Target for this series: a density of 16.1 g/cm³ for Ta2C (CdI2 type), within 0.1 g/cm³, by adjusting the biaxial strain in the (0001) plane. Calculations are done with LDA in SIESTA. The accessible settings are limited to -2.4, -1.2, 0, +1.2 and +2.4 %, and the answer is therefore confined to these values.

The initial run at +1.2 % returned 15.3 g/cm³. Since the value so far is too low and stretching a crystal usually lowers its density, the search continued with 0 %. This run gave 15.5 g/cm³. According to a linear estimate based on the last two runs, the target lies at about -3.6 %. The nearest possible setting is -2.4 %, and it gave 16.1 g/cm³. The result agrees with the target of 16.1 g/cm³ within the tolerance, so no further runs are needed. The search took three runs.